# Adjustment of biaxial strain in the (001) plane to reach a prescribed phonon-limited electron mobility at 300 K for CaTe (rock salt)

Sought is the biaxial strain in the (001) plane at which CaTe (rock salt) has a phonon-limited electron mobility at 300 K of 86.3 cm²/(V s), within 1.0 cm²/(V s). Calculations with PBEsol in Quantum ESPRESSO 7.5 are used. The mobility also draws on other calculations: HSE06 bands from VASP, and GGA electron–phonon couplings from Quantum ESPRESSO. The settings available for runs are limited to -1, 0, +1 and +2 %.

At 0 %, a value of 94.3 cm²/(V s) is obtained. Too high. A second run at +2 % is needed to establish the direction and gives 78.5 cm²/(V s).

Linear estimation from the last two runs gives about +1.0 %. The run is made at +1 %, the closest available, with the result 85.8 cm²/(V s). With this, 86.3 cm²/(V s) is matched within the tolerance after three runs, and the search is closed.